This workflow looks for the pressure that brings the minimum direct gap of Ta2Mo2O11 (R-3m) to 3.234 eV, with a tolerance of 0.010 eV. The calculations use r2SCAN+D3(BJ)-ATM in the unnamed plane-wave code. The set of settings for which runs can be carried out is fixed to 0, 2, 4 and 8 GPa.

The starting point is 0 GPa, and the result there is 3.116 eV. With the first run at the edge of the available settings already too low, the search can only continue in one direction. It proceeds to 4 GPa, where the result is 3.232 eV. This value matches 3.234 eV within the tolerance, which ends the search.